### Finding the pressure that gives ScInCdO4 (R3m) the wanted minimum direct gap

Here the target is a minimum direct gap of 1.838 eV for ScInCdO4 (R3m), within 0.009 eV, and the quantity we vary is the pressure. Calculations are done with r2SCAN in the unnamed plane-wave code. Keep in mind that calculations are available only at 0, 2.5, 5, 7.5 and 10 GPa, so the answer has to be one of these settings.

At 2.5 GPa, the first calculation yields 1.797 eV. This is too low, and one run does not tell us which way to go. A second run at 7.5 GPa gives 1.884 eV. From the last two runs, a linear estimate gives roughly 4.9 GPa. The closest available choice is 5 GPa, where we find 1.842 eV. That is close enough to the target of 1.838 eV, and the search ends after three runs.